Aim: find the share of N replaced by O at which TaMoN2 (Pmm2) has a lattice parameter a of 2.9145 Å (tolerance 0.0020 Å). Method: r2SCAN, run in VASP. We are restricted to 0, 6.25, 12.5 and 25 %. Any other setting cannot be run.

Run 1, at 6.25 %, gives 2.8751 Å. Result below target, direction not yet known. A further run at 12.5 % gives 2.8824 Å.

Still short of the target after the last step, so further in the same direction, to 25 %. Result: 2.9157 Å. This is close enough to 2.9145 Å, so the search ends here, after three runs.